We search 10 crystals that contain bismuth for a crystal whose maximum zone-centre phonon frequency without LO shift is 753 cm⁻¹ to within 20 cm⁻¹. Each candidate is calculated separately with SevenNet-0+D3(BJ), using SevenNet.

Earlier calculations provide the volume per atom of all candidates, listed here.

<table>
<tr><th>candidate</th><th>volume per atom (Å³)</th></tr>
<tr><td>LiTi2BiO6 (P4/mmm)</td><td>11.54</td></tr>
<tr><td>LiSn2BiO6 (P4/mmm)</td><td>13.24</td></tr>
<tr><td>LaBiI2O2 (P4mm)</td><td>25.18</td></tr>
<tr><td>LaAl2BiO6 (I-42m)</td><td>10.80</td></tr>
<tr><td>BiSbTeSe2 (C2/m)</td><td>28.94</td></tr>
<tr><td>Bi3SbTe4Se2 (Cm)</td><td>31.19</td></tr>
<tr><td>Bi2Sb2Te5Se (C2/m)</td><td>31.66</td></tr>
<tr><td>Bi4Sb2Te5Se (P3m1)</td><td>32.28</td></tr>
<tr><td>Bi5AsTe3Se3 (P3m1)</td><td>30.10</td></tr>
<tr><td>NaZr2BiO6 (P4/mmm)</td><td>14.11</td></tr>
</table>

Earlier results for crystals that contain bismuth show that those with a larger volume per atom mostly have a lower maximum zone-centre phonon frequency without LO shift, and we use this to guide the choice.

We start with Bi5AsTe3Se3, which gives 170 cm⁻¹. The result is too low. Going to a smaller volume per atom leads us to LiTi2BiO6 (volume per atom 11.54 Å³), with a result of 779 cm⁻¹. A linear estimate from the last two results places the target near a volume per atom of 12.33 Å³. The nearest remaining candidate is LiSn2BiO6 (13.24 Å³), which yields 812 cm⁻¹. Contrary to the rule of thumb, LiSn2BiO6 takes us away from the target. More than the volume per atom is at play, so the search continues. Because the last result is too high, the next choice is NaZr2BiO6, a crystal with a larger volume per atom (14.11 Å³). It gives 763 cm⁻¹. This crystal meets the target within the tolerance, and no further candidates need to be checked.